Crystals of space group Cm and their band gaps: finding the one we needed

The question was which of 11 crystals of space group Cm had a band gap of 2.3 eV, within 0.2 eV. We calculated the band gap one candidate at a time, with HSE06 in VASP. The structures we used had already been relaxed with r2SCAN, a different method from the one used here.

The mean atomic mass of every candidate was already known and was listed as follows.

| candidate | mean atomic mass (u) |
|---|---|
| Al5Ga3Sb3As5 | 68 |
| Ge5SnC6 | 46 |
| Cd2GeSnAsP3 | 73 |
| LaTa2AlO8 | 55 |
| LuY2ScO6 | 49 |
| Cu2HgGeTe3S | 102 |
| Sn2Pb3Se4S | 121 |
| CrW3O12 | 50 |
| MgCd2HgTe2S2 | 96 |
| Y2ScAl8InN12 | 30 |
| AlGa4Sb5 | 91 |

Among crystals of space group Cm, earlier results showed a higher mean atomic mass mostly going with a smaller band gap, and that guided which candidate we picked.

We picked Sn2Pb3Se4S to start with, and it came out at 0.5 eV. Since the result was below the target, we moved to a lower mean atomic mass and took MgCd2HgTe2S2 (96 u), which gave 0.9 eV. It was too low, so we went for a crystal with a lower mean atomic mass. That was Cd2GeSnAsP3, at 73 u, and it came out at 0.4 eV. This time the rule of thumb failed. Cd2GeSnAsP3 took us further from the target, so the mean atomic mass was not all that counted. We kept going. Since the result was below the target, we moved to a lower mean atomic mass and took Ge5SnC6 (46 u), which gave 2.2 eV. That result met the target, and we were done after four runs.